Using LDA in VASP, we calculate the volume per atom of FeSi (P2_13) at several values of the biaxial strain in the (111) plane until it reaches 10.828 Å³, within 0.030 Å³. Here the available settings are -2, -1, 0, +1 and +2 %, and results exist for no others.

A first calculation at 0 % yields 10.516 Å³.

We know that stretching a crystal usually gives it more volume. With the value so far too low, this tells us to continue with +2 %, and that run yields 10.819 Å³.

The result agrees with 10.828 Å³ to within the tolerance, and no further runs are needed.